# Selection of crystals that contain chlorine with a given longitudinal speed of sound

Using PBEsol in VASP 6.6.1, the longitudinal speed of sound of 9 crystals that contain chlorine is calculated one candidate at a time until one lies within 0.07 km/s of 3.32 km/s.

For all candidates, the mean atomic mass is known in advance:

| candidate | structure | mean atomic mass (u) |
|---|---|---|
| NaLi5Br2Cl4 | C2/m | 29.9 |
| Pt2NCl | P-4m2 | 109.9 |
| Rb2PbCl6 | Fm-3m | 65.6 |
| Cd4P6ICl | C2 | 66.5 |
| Na4MgCdCl8 | P2/m | 36.6 |
| CsSnI2Cl | P4/mmm | 108.2 |
| AlCl3 | R-3c | 33.3 |
| Rb2AgBiCl6 | Fm-3m | 70.0 |
| Na4BrCl3 | Pm-3m | 34.8 |

Among crystals that contain chlorine, a higher mean atomic mass has mostly gone with a lower longitudinal speed of sound in earlier results, and the search uses this as a guide.

1. For the first candidate, AlCl3, the longitudinal speed of sound comes out as 5.62 km/s.
2. The value is too high, so we turn to CsSnI2Cl, whose mean atomic mass is higher at 108.2 u. Its result is 2.76 km/s.
3. Below the target, the search moves to a lower mean atomic mass and takes Cd4P6ICl (66.5 u). This gives 4.16 km/s.
4. Being above the target, this calls for a higher mean atomic mass. Rb2AgBiCl6, at 70.0 u, gives 3.30 km/s.

This crystal satisfies the tolerance and is the one looked for, and the search concludes after four runs.